## Search over pressure for a chosen effective hole mass of B2TeS2 (I4_1md)

For B2TeS2 (I4_1md), the pressure is varied until the effective hole mass reaches 0.88 mₑ within 0.01 mₑ. All runs use mBJ in VASP 6.6.1. These calculations start from structures relaxed with another method, PBE. The workflow accepts 0, 1.5, 3 and 4.5 GPa as settings and no others.

The initial run is made at 0 GPa and gives 0.98 mₑ. With the first run at an end of the range and its value too high, only one direction is left to explore. The workflow continues with 1.5 GPa: 0.93 mₑ. Drawing a straight line through the last two results puts the target near 3.0 GPa. The next run uses 3 GPa and gives 0.91 mₑ. The linear estimate from the last two runs is about 5.2 GPa. The run at 4.5 GPa, the closest available setting, gives 0.88 mₑ. With 0.88 mₑ at 4.5 GPa, the target of 0.88 mₑ is met after four runs.